A search among films with (110) faces for a given ionisation energy

We look for a crystal among 13 films with (110) faces whose ionisation energy is 5.28 eV, to within 0.06 eV. Each candidate is calculated in turn with PBEsol, using VASP.

The table below gives the mean nearest-neighbour distance of the candidates, as obtained in earlier calculations.

```
candidate,crystal structure,film,mean nearest-neighbour distance (Å)
AlAs(110),zinc blende,4.1 Å,2.40
AlInP2(110),I-42d,8.0 Å,2.39
ZnSe(110),zinc blende,10.1 Å,2.40
InAgSe2(110),I-42d,10.7 Å,2.56
Li2Te(110),antifluorite,11.5 Å,2.75
BN(110),zinc blende,5.1 Å,1.48
HgSe(110),–,"9 Å, Se at the surface",2.59
TiO2(110),rutile,6.5 Å,1.85
Sn4Pb2Te3Se3(110),P2/m,7.6 Å,2.83
SiS2(110),I-42d,11.4 Å,2.09
GaInP2(110),I-42d,6.0 Å,2.38
MgCdTe2(110),I-42d,6.9 Å,2.75
LiSi2N3(110),Cmc2_1,13.8 Å,1.75
```

Since earlier results for films with (110) faces show that a larger mean nearest-neighbour distance mostly goes with a lower ionisation energy, the mean nearest-neighbour distance serves as a guide in this search.

The first candidate is LiSi2N3(110), and its ionisation energy comes out as 5.60 eV. This is too high, so a crystal with a larger mean nearest-neighbour distance is next: TiO2(110), whose mean nearest-neighbour distance is 1.85 Å. It gives 7.53 eV. This does not follow the rule of thumb: TiO2(110) takes the result away from the target. Other factors besides the mean nearest-neighbour distance play a part, and the search goes on. Since the value is too high, the next candidate is Sn4Pb2Te3Se3(110), with a larger mean nearest-neighbour distance of 2.83 Å. Its result is 4.86 eV. This is too low, so a crystal with a smaller mean nearest-neighbour distance is next: HgSe(110), whose mean nearest-neighbour distance is 2.59 Å. It gives 5.29 eV. The search is complete after four runs, with this crystal as the result.